This search looks for the strain along [100] under uniaxial stress at which Al3CoCuRu (Amm2) reaches a transverse strain of 0.936 %, within 0.100 %. I ran the calculations with CHGNet 0.3.0 in the chgnet package. Calculations can be carried out at -2.4, -1.2, +1.2 and +2.4 % and at no other setting.

At -1.2 %, the first result was 0.502 %. The last value was too low. Because a crystal that is stretched in one direction usually shrinks across it, I chose -2.4 % for the next run, and it gave 1.005 %. The result lies within the tolerance of the target, so no further runs are needed.